The aim is to find the pressure at which the mean nearest-neighbour distance of K3AuO (Pm-3m) comes to 2.7671 Å, within 0.0070 Å, using r2SCAN calculations in GPAW. The accessible settings are limited to 0, 1.5, 3 and 4.5 GPa, and no intermediate values can be run.

A first run at 4.5 GPa yields 2.6909 Å. It is known that pressure usually brings the atoms closer together. With the current value too low, the search moves to 1.5 GPa, and the run returns 2.7700 Å. That result lies within the tolerance, so the search stops here after two runs. Between the runs, interpolation puts the point of exactly 2.7671 Å at about 1.61 GPa.